Here we look for a crystal with a surface energy of 1.1 J/m², within 0.1 J/m², among 10 films with (10-10) faces. One candidate at a time is calculated with PET-OMat-S using UPET.

Earlier calculations give the mean nearest-neighbour distance of each candidate, listed in the table below.

```
candidate           crystal structure    film  mean nearest-neighbour distance (Å)
HfTi2N3(10-10)                  P-3m1   7.9 Å                                2.036
Nb2CN(10-10)                     R-3m   4.5 Å                                2.044
Ba3Al3SiGe2(10-10)                R32   8.7 Å                                2.832
AlCu(10-10)                      R-3m   5.6 Å                                2.500
VMoAs2(10-10)                   P-3m1  11.4 Å                                2.476
TaW2N3(10-10)                   P-62m  12.9 Å                                2.159
AuSn(10-10)                 NiAs type   3.8 Å                                2.810
Mg2PtSi(10-10)               P6_3/mmc   7.4 Å                                2.573
CdTe(10-10)                  wurtzite   7.9 Å                                2.796
ZnCo(10-10)                    P6/mmm  11.3 Å                                2.448
```

What do earlier results for films with (10-10) faces tell us? Mostly, a larger mean nearest-neighbour distance goes together with a lower surface energy, and we will let this guide the choice.

The first candidate is CdTe(10-10), and its surface energy comes out as 0.2 J/m². Because the result is too low, we choose VMoAs2(10-10), whose mean nearest-neighbour distance of 2.476 Å is smaller. Its result is 1.1 J/m². Here we have found the crystal we wanted, after two runs.